At which pressure does the mean nearest-neighbour distance of Ru (hcp) come to 2.6436 Å, within 0.0004 Å? We determine this with EAM in LAMMPS. The available settings are 0, 2, 4 and 6 GPa, and no others.

Our first run uses 0 GPa and returns 2.6522 Å.

The value so far is too high. Since pressure usually brings the atoms closer together, the next run moves to 4 GPa, which gives 2.6455 Å.

The last two runs, joined by a straight line, point to about 5.1 GPa. At 6 GPa, the nearest available setting, the result is 2.6435 Å.

The value falls within the tolerance, and the search concludes here.